Target: a density of 4.4 g/cm³, within 0.5 g/cm³. Candidates: 14 crystals of two elements. Method: optB88-vdW in VASP, one calculation per candidate. Here is the mean atomic mass of every candidate, which is known beforehand.

```
candidate    structure  mean atomic mass (u)
MgS           P4_2/mnm                    28
Ti2Ag           I4/mmm                    68
AlAu2           I4/mmm                   140
TaMo         CsCl type                   138
SiGe         NiAs type                    50
FeNi3       Cu3Au type                    58
Zr2Ag           I4/mmm                    97
YPb3        Cu3Au type                   178
HfN        zinc blende                    96
GeSe2             Ibam                    77
Pt2Ge            P-62m                   154
WN            P6_3/mmc                    99
Se2C              Pbcn                    57
ZrMo         CsCl type                    94
```

Among crystals of two elements, a higher mean atomic mass has mostly gone with a higher density in earlier results. That is used here to pick candidates.

We start with Ti2Ag. Its density comes out at 6.6 g/cm³. Above target. Next is SiGe, chosen for its lower mean atomic mass (50 u), and it gives 4.5 g/cm³. This crystal meets the target, so the search is done.